# Search over strain along [100] under uniaxial stress for a chosen density of Sr3Ir2O7 (Ccce)

For Sr3Ir2O7 (Ccce), the strain along [100] under uniaxial stress giving a density of 7.65 g/cm³, to within 0.01 g/cm³, was sought through a series of calculations with SevenNet-l3i5 in SevenNet. At no setting other than -2, -1, 0, +1 and +2 % was a run possible.

The search began at 0 %, where the calculation gave 7.68 g/cm³. +2 % was tried next and gave 7.63 g/cm³. It had been chosen because the value was too high and because stretching a crystal usually lowers its density.

The straight line through the two most recent results crossed the target near +1.2 %. At +1 %, the nearest available setting, the result was 7.65 g/cm³. The target of 7.65 g/cm³ was thereby met within the tolerance, and the search ended after three runs.